At what biaxial strain in the (0001) plane does the minimum direct gap of W3MoS8 (R3m) reach 2.174 eV, to within 0.007 eV? Calculations with HSE06 in VASP 6.6.1 answer the question. The structures used here come from an earlier relaxation with PBE+D3(BJ), a different method from the one used for the values. Any answer has to come from a short list, since runs are available at -2.25, -1.5, -0.75 and 0 % and nowhere in between.

We begin at -2.25 %, which yields 2.029 eV. The search began at an extreme setting, and the result came out too low. That leaves settings on one side only. Trying -0.75 % next gives 2.130 eV. If the last two results are joined by a straight line, the target lies at about -0.10 %. The nearest setting available, 0 %, gives 2.178 eV. That lies within the tolerance, and no further runs are needed.